Our aim was to locate the biaxial strain in the (0001) plane at which W3MoS8 (P-6m2) has a band gap of 0.64 eV, allowing a deviation of 0.02 eV, and we did this through a series of PBE+D3(BJ) calculations in VASP. The set of settings we were able to run comprises 0, +0.75, +1.5 and +2.25 % and nothing else.

The first run, at 0 %, gave 0.83 eV. After the first run, made at an extreme of the range, came out too high, the direction of the search was fixed, and the following run at +1.5 % produced 0.65 eV. The result matches the target of 0.64 eV within the tolerance, and with two runs made the search was finished.